To identify which of 15 crystals that contain tantalum reaches a formation energy of −1.31 eV/atom, within 0.10 eV/atom, the candidates are calculated in turn with PBE in GPAW 26.7.0. The mean atomic mass of each candidate is already known and is listed below.

```
candidate          mean atomic mass (u)
Ti2TaCo8W (P3m1)                  77.67
TaSi4C5 (P3m1)                    35.33
Ta6AlSb (Pm-3)                   154.31
ZrHfTa2Nb2N6 (Cm)                 75.12
Sc2TaNbO8 (C2)                    40.98
Ta2Mo (P-3m1)                    152.62
TaNbNi6 (P4/mmm)                  78.25
Ti2TaCrC4 (Cmmm)                  47.09
TaWCN (Cm)                        97.70
TaNbC (P3m1)                      95.29
Ta5NbHgSn (Pmm2)                 164.62
TaMnO4 (C2/m)                     49.98
TaNbO5 (Cmcm)                     50.55
Na4TaO4 (I4/m)                    37.43
Ta2NbC3 (C2/m)                    81.81
```

It is known from earlier results for crystals that contain tantalum that the formation energy is mostly higher when the mean atomic mass is higher. The search is directed accordingly.

As the first candidate, TaNbO5 is calculated, and its formation energy comes out as −2.64 eV/atom. The value lies below the target. The next candidate, TaWCN, has a higher mean atomic mass (97.70 u) and yields −0.59 eV/atom. A mean atomic mass of about 81.14 u is estimated for the target by a straight line through the last two points. Ta2NbC3, with 81.81 u, comes nearest and yields −0.65 eV/atom. Too high a value is obtained, so the search moves to a lower mean atomic mass. For ZrHfTa2Nb2N6, with 75.12 u, the result is −1.28 eV/atom. The crystal sought is thus found after four runs.